Among 10 crystals that contain chlorine, one with a volume per atom of 31.564 Å³ (tolerance 0.600 Å³) is wanted. Candidates are calculated singly with PBE in SIESTA.

The table below lists the known mean atomic mass for every candidate.

\begin{tabular}{lr}
\hline
candidate & mean atomic mass (u) \\
\hline
Cu2Ag3Cl5 (C2/m) & 62.8 \\
Cs2Sr2Br3Cl3 (P-4m2) & 78.7 \\
K2ReCl2F4 (P4/mmm) & 45.7 \\
MnH4BrClO2 (Cm) & 22.9 \\
Ca6As3Br2Cl (P31m) & 55.0 \\
K2AuPCl6 (Fm-3m) & 51.9 \\
CaVCl5 (C2/c) & 38.3 \\
ZrNbCl6 (Fm-3m) & 49.6 \\
CaCl2 (fluorite) & 37.0 \\
Tl3Br2Cl (P-6m2) & 134.7 \\
\hline
\end{tabular}

For crystals that contain chlorine, earlier results link a higher mean atomic mass to a larger volume per atom in most cases. This trend guides which candidate is tried next.

Starting with CaVCl5, we obtain a volume per atom of 24.678 Å³. Too low. The next candidate, Ca6As3Br2Cl, has a higher mean atomic mass of 55.0 u and gives 31.233 Å³. This is the crystal the search was looking for.